Finding the biaxial strain in the (0001) plane at which Mn2PbSb (P-6m2) reaches a target density

The aim is to find the biaxial strain in the (0001) plane at which Mn2PbSb (P-6m2) has a density of 8.28 g/cm³, within 0.02 g/cm³. Each run is a PET-OMat-S calculation in UPET 0.3.1. Runs are possible at -1, 0, +1 and +2 % only.

The search begins at 0 %, which gives 8.43 g/cm³. Because stretching a crystal usually lowers its density, a value that is too high calls for a move toward +2 %. That run gives 8.24 g/cm³. The target is bracketed by 0 % and +2 %. Running at +1 %, in between, gives 8.33 g/cm³. No setting meets the tolerance. +1 % and +2 % are neighbours and bracket the target of 8.28 g/cm³, but neither result is close enough. The closest is +2 %, with 8.24 g/cm³. Linear interpolation between the two reaches 8.28 g/cm³ at about +1.6 %.